At which biaxial strain in the (001) plane does the effective hole mass of SrSc2HfO6 (Imm2) come to 1.255 mₑ, within 0.008 mₑ? Calculations with PBEsol in the unnamed plane-wave code answer this. Runs are available only at the following settings: -1.5, -0.75, 0, +0.75 and +1.5 %.

The first calculation is done at 0 % and comes out at 1.160 mₑ. The result falls short of the target. A second run at -1.5 % is needed to see which way to go, and it gives 1.094 mₑ. From a straight line through the two latest results, the target should be reached at roughly +2.16 %. At +1.5 %, the nearest setting available, the result is 1.254 mₑ. This is close enough to 1.255 mₑ, so no further runs are needed.